# Selecting a crystal from crystals of space group P-43m by its lattice parameter a

The task is to identify, among 10 crystals of space group P-43m, a crystal whose lattice parameter a equals 4.9568 Å within 0.0800 Å. Calculations are performed with SevenNet-l3i5+D3(BJ) in SevenNet for one candidate at a time.

The following table lists the mean atomic mass of each candidate, which is already known.

| candidate | mean atomic mass (u) |
|---|---|
| MgCd3O4 | 53.19 |
| Ga3AlN4 | 36.52 |
| CdHg3Te4 | 153.07 |
| Mg3BeTe4 | 74.04 |
| Ga3InN4 | 47.50 |
| GaIn3N4 | 58.78 |
| Zn3PbTe4 | 114.22 |
| ZnPb3Te4 | 149.67 |
| MgBe3Te4 | 70.22 |
| Mg3CdO4 | 31.17 |

The choice of candidate follows a trend seen in earlier results for crystals of space group P-43m: where the mean atomic mass is higher, the lattice parameter a is mostly larger as well. For Mg3BeTe4, with which the search opens, the result is 6.2260 Å. Because the last result is too high, we move to Mg3CdO4, whose mean atomic mass of 31.17 u is lower. The calculation yields 4.7080 Å. From the last two results on a straight line, the target lies at about 38.20 u in mean atomic mass. The run on Ga3AlN4 (36.52 u) gives 4.4781 Å. Against the expectation, the value for Ga3AlN4 lies further from the target, which shows that the mean atomic mass does not determine the outcome by itself. We proceed with the search. Since the result lies below the target, we turn to a crystal with a higher mean atomic mass, namely GaIn3N4 at 58.78 u. It gives 4.8918 Å. The crystal therefore matches the target within the tolerance and is the one the search was looking for.